Our task is to find, among 11 crystals that contain molybdenum, a crystal whose band gap is 1.4 eV, within 0.1 eV. Each candidate is calculated in turn with HSE06@PBE, using GPAW. We did not relax the structures with the same method: that step had already been done with rev-vdW-DF2.

The table below lists the mean atomic mass of each candidate, which is already known.

```
candidate          mean atomic mass (u)
W3MoSe8 (P-6m2)                     107
WMo3Te8 (Pmm2)                      124
Mo2Te3Se (Pmm2)                     109
MoO3 (P2_1/c)                        36
Mo2Te3S (P3m1)                      101
MoS2 (P6_3/mmc)                      53
MoCl2O2 (Pmc2_1)                     40
MoO3 (Pnma)                          36
WMoTe4 (Cm)                         132
WMo3Te5Se3 (P3m1)                   112
WMoTe4 (P3m1)                       132
```

To choose the next candidate, we use a trend seen in earlier results for crystals that contain molybdenum: where the mean atomic mass is higher, the band gap is mostly smaller.

The first candidate is WMo3Te8, and its band gap comes out as 1.1 eV. The value lies below the target. Moving to a lower mean atomic mass, we calculate WMo3Te5Se3, whose mean atomic mass is 112 u, and get 1.0 eV. Here the rule of thumb fails: the result for WMo3Te5Se3 moved away from the target. The mean atomic mass alone does not fix the outcome, and we keep searching. We fall short of the target, so the next candidate is Mo2Te3S, with a lower mean atomic mass of 101 u. Its result is 0.8 eV. For Mo2Te3S, the result went the wrong way despite the rule of thumb. Clearly the mean atomic mass does not decide everything, and the search goes on. We fall short of the target, so the next candidate is MoS2, with a lower mean atomic mass of 53 u. Its result is 1.4 eV. This crystal meets the requirement, which completes the search.